Search over shear strain between [010] and [100] for a target minimum direct gap of ZrTi2Pb3O9 (Cmm2)

Runs with PBE in the unnamed code were carried out on ZrTi2Pb3O9 (Cmm2) to find the shear strain between [010] and [100] that gives a minimum direct gap of 2.90 eV, within 0.01 eV. For this question, results can be obtained at 0, +2.25, +4.5 and +6.75 % only.

A first run was made at +6.75 %, giving 2.74 eV.

The first run used an extreme setting and gave too low a value. The search can therefore proceed in one direction only, and +2.25 % is selected next. The result is 2.90 eV.

The tolerance is met, so the search is ended here.